**Finding a crystal with a given density of states near the Fermi level among films that contain lanthanum**

This page records a search among 12 films that contain lanthanum for a density of states near the Fermi level of 0.32 states/eV per atom, with a tolerance of 0.06 states/eV per atom. Each candidate is calculated in turn with PBE in SIESTA. The mean nearest-neighbour distance of each candidate is already known from earlier calculations and is listed below.

| candidate | crystal structure | film | mean nearest-neighbour distance (Å) |
|---|---|---|---|
| LaGa2(11-20) | P6/mmm | 10.7 Å | 2.810 |
| LaYAu2(110) | – | 10 Å, Y at the surface | 3.042 |
| La2ZnAu(110) | P4/mmm | 8.0 Å | 3.173 |
| LaYNi4Si4(100) | – | 8 Å, Y at the surface | 2.407 |
| LaScAu2(110) | – | 10 Å, Sc at the surface | 2.933 |
| SrLaI4(001) | – | 9 Å, I at the surface | 3.290 |
| LaCo2B2(100) | I4/mmm | 3.6 Å | 2.090 |
| LaAu(110) | – | 10 Å, La at the surface | 3.130 |
| LaC2(110) | I4/mmm | 5.5 Å | 1.768 |
| LaIrSi3(100) | I4mm | 4.3 Å | 2.554 |
| La3Y(0001) | – | 9 Å, La at the surface | 3.656 |
| SrLa(11-20) | WC type | 7.7 Å | 3.737 |

In earlier work on films that contain lanthanum, the density of states near the Fermi level has generally been higher where the mean nearest-neighbour distance is larger, so we pick candidates with that in mind. A first calculation, for LaScAu2(110), yields a density of states near the Fermi level of 0.94 states/eV per atom. The result is too high. Choosing a smaller mean nearest-neighbour distance, we take LaYNi4Si4(100), whose mean nearest-neighbour distance is 2.407 Å, and get 0.70 states/eV per atom. Since the value is too high, a crystal with a smaller mean nearest-neighbour distance comes next. That is LaCo2B2(100), at 2.090 Å, and it yields 0.52 states/eV per atom. This is above the target, so we move to a crystal with a smaller mean nearest-neighbour distance, namely LaC2(110) (1.768 Å), which gives 0.33 states/eV per atom. This is the crystal in question, found after four runs.